Identifying a crystal with a specified surface energy among films with (110) faces that contain antimony

We looked for a surface energy of 1.40 J/m², within 0.04 J/m², among 9 films with (110) faces that contain antimony. One candidate at a time was calculated with PBEsol in VASP. The following table reports, for each candidate, the mean nearest-neighbour distance obtained in earlier calculations.

```
candidate        crystal structure    film  mean nearest-neighbour distance (Å)
BSb(110)               zinc blende   5.5 Å                                2.240
K3Sb(110)                    Fm-3m   5.9 Å                                3.506
MnNiSb(110)           half-Heusler  10.3 Å                                2.472
GaSb(110)              zinc blende   8.6 Å                                2.639
MgAgSb(110)           half-Heusler   9.2 Å                                2.744
CdAgSb(110)           half-Heusler   4.6 Å                                2.735
MnCo2Sb(110)               Heusler   4.2 Å                                2.432
Na2Mg2SbAs(110)               Pmma   6.7 Å                                2.776
InSb(110)              zinc blende   6.9 Å                                2.824
```

Among films with (110) faces that contain antimony, a larger mean nearest-neighbour distance mostly goes with a lower surface energy, according to earlier results. We use this to guide the search.

The first calculation, for GaSb(110), gave 0.56 J/m². To raise the result, the next candidate needed a smaller mean nearest-neighbour distance. BSb(110), with 2.240 Å, gave 1.40 J/m². It is therefore the crystal that was looked for. The search required two runs.